The aim here is to find the biaxial strain in the (0001) plane for which Zr5CdPb3 (P6_3/mcm) has a volume per atom of 23.426 Å³, to within 0.030 Å³. Calculations were carried out with MACE at the MACE-MPA-0 level. Runs are available at -1, -0.5, 0, +0.5 and +1 % and at no other settings.

The initial setting of 0 % results in 23.128 Å³. Because stretching a crystal usually gives it more volume, a result that is too low points towards +0.5 %. The calculation at that setting gives 23.282 Å³. The last two values, joined by a straight line, point to about +0.97 %. Since +1 % is the closest available setting, it was used next and gives 23.438 Å³. This meets the target within the tolerance, and the search is therefore complete.

The table below lists all the calculations described above in the order in which they were carried out.

| strain (%) | volume per atom (Å³) |
|---|---|
| 0 | 23.128 |
| 0.5 | 23.282 |
| 1 | 23.438 |